This study identifies, by calculation, the strain along [001] under uniaxial stress required for the density of InH2F (P4/mmm) to equal 3.722 g/cm³ within 0.005 g/cm³. All runs use PBEsol as implemented in Quantum ESPRESSO. Runs are available exclusively at -1.5, -0.75, 0, +0.75 and +1.5 %, and no intermediate settings were examined.

An initial run at -0.75 % yields 3.747 g/cm³. The result to date is too high. It is established that stretching a crystal usually lowers its density, so the search continues with 0 %, for which a value of 3.724 g/cm³ is obtained. The result agrees with 3.722 g/cm³ to within the tolerance, so the search ends here, after two runs in total.